Task: find the strain along [010] under uniaxial stress at which the volume per atom of Zn2As3I (C2/c) reaches 24.465 Å³, within 0.020 Å³. Each run calculates the volume per atom with PBE in GPAW. The available settings are -1.5, -0.75, 0, +0.75 and +1.5 %. Runs at other settings are not possible.

Starting at 0 %, the result is 24.285 Å³.

The value is too low, and stretching a crystal usually gives it more volume. The next setting is therefore +1.5 %, with a result of 24.451 Å³.

This meets the target 24.465 Å³ within the tolerance. The search ends here, after two runs.